### Finding the right biaxial strain in its plane for the minimum direct gap of BiSbSe3 (single layer)

At what biaxial strain in its plane does the minimum direct gap of BiSbSe3 (single layer) reach 1.357 eV, within 0.020 eV? Calculations with GLLB-SC in GPAW answer the question. These calculations start from structures relaxed with PBEsol. Runs were possible at a fixed set of values, namely 0, +1.2, +2.4 and +4.8 %.

A first run at 0 % returns 1.468 eV. The first run sat at one end of the range of settings, and its result came out too high. That leaves settings on one side only. The next run, at +2.4 %, gives 1.229 eV.

Drawing a straight line through the last two results points to about +1.1 %. The closest setting we can use is +1.2 %. It gives 1.351 eV. It lies within the tolerance of the target. No further run is needed.